Finding the biaxial strain in the (001) plane at which Si5GeN8 (Pm) reaches a target band gap

Calculations with GFN1-xTB in tblite 0.8.0 are used to find the biaxial strain in the (001) plane at which the band gap of Si5GeN8 (Pm) equals 3.91 eV to within 0.01 eV. Only the settings -1.5, -0.75, 0, +0.75 and +1.5 % were available for the runs.

Starting at -0.75 %, the calculation gives 3.97 eV.
The value is too high. Which way to move is not yet known from one run, so 0 % is tried next and gives 3.91 eV.
With this value inside the tolerance, the search is complete after two runs.